Using PBEsol in the unnamed code, we search 15 crystals of space group P4/nmm for one with an elastic constant C44 of 47.72 GPa, allowing a deviation of 4.00 GPa. Candidates are calculated one at a time.

Earlier calculations give the volume per atom for every candidate, as shown in the following table.

\begin{tabular}{lr}
\hline
candidate & volume per atom (Å³) \\
\hline
ZrTiCu & 16.80 \\
TiVSi & 13.98 \\
CaCdBiF & 22.14 \\
LaPdSb2 & 24.82 \\
HfNbN & 13.79 \\
LiCdBi & 22.81 \\
TiTaCu & 15.14 \\
NiAg2Sn & 16.14 \\
PaSb2 & 26.31 \\
BaZnPdSb2 & 24.38 \\
NaMgSb & 27.01 \\
ThSO & 17.29 \\
LaAuSb2 & 25.29 \\
TaNbC2 & 10.98 \\
LaGaRu & 22.08 \\
\hline
\end{tabular}

Among crystals of space group P4/nmm, earlier results suggest that the elastic constant C44 is mostly lower when the volume per atom is larger. The search makes use of this trend.

For LaGaRu, the first candidate, the calculated elastic constant C44 is 4.97 GPa.

The value lies below the target. We therefore choose a crystal with a smaller volume per atom, namely ZrTiCu (16.80 Å³), which gives 47.77 GPa.

The search ends here, as this crystal matches what we were looking for.